This section describes a search for the biaxial strain in the (0001) plane at which the calculated minimum direct gap of WMo3S8 (P-6m2) equals 1.58 eV within 0.01 eV. All runs used PBE+D3(BJ) as implemented in GPAW. Runs are available at -1, -0.5, 0, +0.5 and +1 % and at no other settings.

The first run, at 0 %, gives 1.56 eV.

As the result lies below the target and one point alone does not show which way to proceed, we tried -1 % next, obtaining 1.68 eV.

The target therefore lies between the results at -1 % and 0 %, so -0.5 %, which lies between them, was tried next. It gives 1.62 eV.

Although the target of 1.58 eV is bracketed by the results for the adjacent settings -0.5 % and 0 %, both lie outside the tolerance. Of the two, 0 % gives the closer value, 1.56 eV. Linear interpolation suggests that the target would be reached at roughly -0.17 %.

A full record of the runs, in the order in which they were made, is given below.

| strain (%) | minimum direct gap (eV) |
|---|---|
| 0 | 1.56 |
| -1 | 1.68 |
| -0.5 | 1.62 |